**Adjusting biaxial strain in the (001) plane to reach a chosen strain normal to the plane in Ti2SiGe (Pmmm)**

Calculations with PBEsol in GPAW were used to find the biaxial strain in the (001) plane that brought the strain normal to the plane of Ti2SiGe (Pmmm) to 0.962 %, within 0.200 %. The runs were limited to -1.5, -0.75, +0.75 and +1.5 %. No other settings were possible.

First run at +0.75 %: −0.898 %. Since the value was too low and a crystal that is stretched in a plane usually gets thinner across it, the setting was moved to −1.5 %. That run gave 1.865 %. The last two results, joined by a straight line, put the target near −0.76 %. The next run was at −0.75 %, the closest available, and gave 0.885 %. The result lay within the tolerance, so the search stopped there.